The goal is a shear modulus of 51.35 GPa, within 1.00 GPa. We test 9 crystals of space group Amm2 that contain cobalt one by one, using EAM in LAMMPS.

Earlier calculations provide the following values of mean nearest-neighbour distance.

| candidate | mean nearest-neighbour distance (Å) |
|---|---|
| Fe3Co7 | 2.51 |
| Fe7Co5NiPt | 2.45 |
| Fe4CoNi2Pd | 2.53 |
| Fe3CoCuPd | 2.55 |
| Fe2CoPd3 | 2.61 |
| Fe6CoPt | 2.45 |
| CoNi2Pd3 | 2.60 |
| FeCoNi | 2.51 |
| Co9Cu | 2.50 |

Among crystals of space group Amm2 that contain cobalt, those with a larger mean nearest-neighbour distance mostly have a lower shear modulus, according to earlier results. The search uses this trend.

The search begins with Fe6CoPt, which gives 85.14 GPa. This is too high, so a crystal with a larger mean nearest-neighbour distance is next: CoNi2Pd3, with 2.60 Å. It gives 47.04 GPa. Below the target, the search moves to a smaller mean nearest-neighbour distance and takes Fe3CoCuPd (2.55 Å). This gives 41.18 GPa. Fe3CoCuPd breaks the rule of thumb. Its result lies further from the target. Other factors besides mean nearest-neighbour distance matter. The search continues. Since the value is too low, we try Fe3Co7. Its mean nearest-neighbour distance of 2.51 Å is smaller. The result is 50.88 GPa. This crystal is the one sought, and the search stops.